I used BLYP+D4 in VASP to find which of 12 crystals with the rock-salt structure reaches a lattice parameter a of 6.4300 Å. The tolerance was 0.0800 Å, and each run covered one candidate. Below is the mean atomic mass of each candidate, known before the search.

| candidate | mean atomic mass (u) |
|---|---|
| NiO | 37 |
| InTe | 121 |
| SrO | 52 |
| SnTe | 123 |
| EuS | 92 |
| TaC | 96 |
| MgS | 28 |
| TlF | 112 |
| MnS | 43 |
| GaN | 42 |
| MnO | 35 |
| TiTe | 88 |

Among crystals with the rock-salt structure, a higher mean atomic mass mostly goes with a larger lattice parameter a. That is what earlier results show. It guided my choice here.

MnS came first. Its lattice parameter a is 4.9667 Å.

This falls short. TlF has a higher mean atomic mass, 112 u, so I tried it next. It gives 5.7342 Å.

Too low, so I picked SnTe, whose mean atomic mass is higher at 123 u. Its result is 6.3962 Å.

So this is the crystal that meets 6.4300 Å.